The goal is a surface energy of 0.900 J/m² for CdSiN2 (R3m), within 0.020 J/m². We look for the thickness of a film with (11-20) faces that gives it. The runs use PBEsol in VASP 6.6.1. Nothing between the listed points is computed. The available settings are 4.7, 6.3, 7.8 and 9.4 Å.

The first run is at 7.8 Å. It gives 0.525 J/m². We are below the target. To learn which way to move, we run at 9.4 Å. The result is 0.419 J/m². We moved away from the target. Turning around, we run at 6.3 Å and get 0.587 J/m². That step went the right way, but not far enough. So we go further, to 4.7 Å. It gives 0.902 J/m². This is close enough to 0.900 J/m². We are done, after four runs.